### Search for an elastic constant C12 target among crystals of space group I4mm

Problem: which of 8 crystals of space group I4mm has an elastic constant C12 of 94.0 GPa within 4.0 GPa? The elastic constant C12 is calculated one candidate at a time with r2SCAN in the unnamed code. For each candidate, the formation energy is available from earlier calculations. The values are these:

```
candidate	formation energy (eV/atom)
KNa2CuO2	-1.233
Ca4BiPO	-1.812
Ti2V2Si4As3P	-0.561
NbVMo	-0.068
KNa2AuO2	-1.188
WSiGe	-0.063
Ca4BiAsO	-1.841
KNa2AgO2	-1.105
```

In earlier results for crystals of space group I4mm, the elastic constant C12 mostly rises with the formation energy: a higher formation energy goes with a higher elastic constant C12. The candidates are chosen accordingly.

Calculation begins with KNa2AgO2, which gives 13.5 GPa.

The result falls short of the target. The next candidate has a higher formation energy: NbVMo (−0.068 eV/atom), giving 147.5 GPa.

From a straight line through the two latest results, the formation energy sought is about −0.482 eV/atom, so Ti2V2Si4As3P, whose formation energy of −0.561 eV/atom is nearest among those remaining, is calculated next. It gives 36.5 GPa.

No untried candidate has a formation energy in the interval from −0.561 eV/atom to −0.068 eV/atom, which is where the results and the search rule put the wanted crystal. The search therefore stops here, after three runs. Of the crystals computed, NbVMo came closest, with 147.5 GPa.